### Which of the crystals of space group R-3m that contain platinum has the volume per atom I want?

The task: find among 8 crystals of space group R-3m that contain platinum one whose volume per atom is 16.064 Å³, within 0.100 Å³. I worked through the candidates one at a time with PBEsol in VASP. The table gives the mean atomic mass of each candidate, which I knew beforehand:

```
candidate  mean atomic mass (u)
Ni4PtSi10                    47
In4AuPt                     142
Fe3PtSiS2                    65
TiPt                        121
Zn2PdPtO4                    62
CoNiPt2                     127
PtSnO2                       86
Hf2FePt3                    166
```

Earlier results offer a useful hint for crystals of space group R-3m that contain platinum. Those with a higher mean atomic mass mostly also have a larger volume per atom, so I chose with that in mind. The search opens with Fe3PtSiS2, whose volume per atom turns out to be 13.569 Å³. The result is below the target, so I picked PtSnO2, whose mean atomic mass is higher at 86 u. It gives 14.513 Å³. A linear estimate points to a mean atomic mass of roughly 121 u. Among the remaining crystals, TiPt is closest at 121 u, and its result is 15.292 Å³. The linear estimate from the last two results is a mean atomic mass of about 156 u. Hf2FePt3, with 166 u, is nearest among those left and gives 16.099 Å³. So this is the crystal the search was meant to find.